The search covers 14 crystals of space group R3m. Target: a maximum zone-centre phonon frequency without LO shift of 263.9 cm⁻¹, tolerance 20.0 cm⁻¹. Each candidate is calculated separately with PET-OMat-S in UPET. The mean atomic mass of each candidate is already known and is listed below.

```
candidate    mean atomic mass (u)
Ga5As4N                     66.23
Al3AsS3                     36.01
Ga2In2AsN3                  60.75
Si5Ge2C3                    32.17
Ni2AsI                      79.80
Nb2Si3Sn2C3                 54.35
Si5GeSn2                    56.31
GaIn3N4                     58.78
CoNi2Pd2                    77.83
W3Mo4                      133.62
Sc3HfRu8                    93.49
NbSiCN                      36.75
HfTi3CN3                    47.02
NiAgAsI                     92.10
```

Earlier results for crystals of space group R3m show that a higher mean atomic mass mostly goes with a lower maximum zone-centre phonon frequency without LO shift. This guides the choice among crystals of space group R3m.

First run: Si5GeSn2, giving 451.8 cm⁻¹. Since the value exceeds the target, CoNi2Pd2 is chosen next for its higher mean atomic mass of 77.83 u. Result: 272.7 cm⁻¹. This crystal satisfies the requirement, so no further candidates are checked. Total: two runs.